## Determination of the biaxial strain in the (001) plane at which MnFeCo2Ni (Fmm2) attains a prescribed strain normal to the plane

The task is to find the biaxial strain in the (001) plane at which the strain normal to the plane of MnFeCo2Ni (Fmm2) reaches −0.85 %, within 0.20 %. This is answered by calculations with PBEsol in VASP. Only the settings -2.4, -1.2, +1.2 and +2.4 % are available for the runs.

At +2.4 %, the first calculation yields −1.87 %. It is known that a crystal that is stretched in a plane usually gets thinner across it. As the value so far is too low, the next setting lies on the side this indicates, and the run at +1.2 % gives −0.93 %. This result is acceptable within the tolerance, which ends the search.